**Crystals that contain indium screened for a target effective electron mass**

Among 11 crystals that contain indium, which one has an effective electron mass of 0.40 mₑ, within 0.01 mₑ? To answer this, we calculate the effective electron mass with r2SCAN in GPAW 26.7.0, one candidate after another. The structures used here come from an earlier relaxation with PBEsol.

For each candidate, the band gap has already been calculated. We collect these values here.

| candidate | structure | band gap (eV) |
|---|---|---|
| GaInO3 | R3m | 0.903 |
| GaIn3P4 | Pmm2 | 1.254 |
| Ga4InBN6 | P3m1 | 1.166 |
| Ga3In3As2P4 | Cm | 0.802 |
| AlInO3 | P6_3/mmc | 3.018 |
| CsInO2 | P6_3/mmc | 2.758 |
| AlInHgSe4 | I-4 | 1.423 |
| Ga2InAsP2 | P3m1 | 1.186 |
| Al2GaIn2As3P2 | Pm | 1.290 |
| ScInN2 | P-4m2 | 1.650 |
| LuAl2InO6 | R3 | 3.655 |

Earlier results for crystals that contain indium show a pattern. Those with a larger band gap mostly have a larger effective electron mass. This guides the choice of candidates.

The starting candidate is GaInO3. The value obtained is 0.16 mₑ. The value is too low. A larger band gap is called for, so AlInO3 comes next (3.018 eV). The result is 0.29 mₑ. This is too low. The next candidate should have a larger band gap. We take LuAl2InO6, with a band gap of 3.655 eV. It gives 0.40 mₑ. With this result the target is met. The search ends here.